Adjustment of the volume per atom of Nb7Co6 (R-3m) by biaxial strain in the (0001) plane

The aim is to determine the biaxial strain in the (0001) plane for which Nb7Co6 (R-3m) attains a volume per atom of 14.454 Å³, within a tolerance of 0.030 Å³. The calculations are carried out in Quantum ESPRESSO with PBE. Calculations are available only at the following settings: -1.5, -0.75, 0, +0.75 and +1.5 %.

The search begins at 0 %, where the result is 14.316 Å³. So far the result is too low. It is known that stretching a crystal usually gives it more volume. The search therefore moves to +0.75 %, which yields 14.447 Å³. The target is thus met at +0.75 %, with a value of 14.447 Å³. The search took two runs.